Which of the crystals that contain cadmium has the wanted band gap

Among 9 crystals that contain cadmium, we look for a band gap of 2.97 eV, within 0.04 eV. Calculations with PBEsol+D3(BJ) in Quantum ESPRESSO test the candidates one after another.

The mean atomic mass of each candidate is already known:

```
candidate    structure  mean atomic mass (u)
Cd4SiGeO8         P3m1                  48.5
CdS           wurtzite                  72.2
Cd4Te3Se          Pmm2                 113.9
CdF2          fluorite                  50.1
ZnCdTe2          P-4m2                 108.2
CdZnS2           P-4m2                  60.5
ZnCdSe2          P-4m2                  83.9
CdO          rock salt                  64.2
CdS        zinc blende                  72.2
```

Among crystals that contain cadmium, a higher mean atomic mass mostly goes with a smaller band gap. Earlier results show this. We use it to pick the next candidate.

First up: ZnCdTe2, with a band gap of 0.97 eV.

This falls short. A lower mean atomic mass should help, so CdF2 is tried. Its mean atomic mass is 50.1 u, its result 2.96 eV.

The result matches 2.97 eV within the tolerance. The search among the crystals stops here.